**Finding a crystal with a given volume per atom among crystals of space group Cm**

We want a crystal with a volume per atom of 11.728 Å³, to within 0.600 Å³, from a list of 14 crystals of space group Cm. The calculations, with PBEsol in GPAW 26.7.0, go one candidate at a time.

Each candidate comes with a known mean atomic mass, as listed here.

| candidate | mean atomic mass (u) |
|---|---|
| Al2GaSb2As5 | 74.2 |
| BaSrP2O6 | 38.3 |
| Ge3Sn | 84.1 |
| CoNiPd2 | 82.6 |
| Cu2HgGeTeS3 | 78.0 |
| InTlN2 | 86.8 |
| Ge13Sn3 | 81.3 |
| TaNbAl2O8 | 38.0 |
| Zn8TeSeS6 | 57.6 |
| Mg2ZnPbTe4 | 103.9 |
| Sn5PbTeSe2S3 | 98.5 |
| Ca2Ge2Te3Se3 | 84.5 |
| GeSnC2 | 53.8 |
| ZrTaNbGa9 | 82.7 |

The choice of candidates is guided by what earlier results show for crystals of space group Cm: a higher mean atomic mass usually comes with a larger volume per atom.

For Mg2ZnPbTe4, tried first, the volume per atom is 32.068 Å³. The last result lies above the target, which calls for a lower mean atomic mass. The candidate TaNbAl2O8, at 38.0 u, yields 11.888 Å³. This is close enough to the target of 11.728 Å³, so this crystal is the one the search was looking for, found after two runs.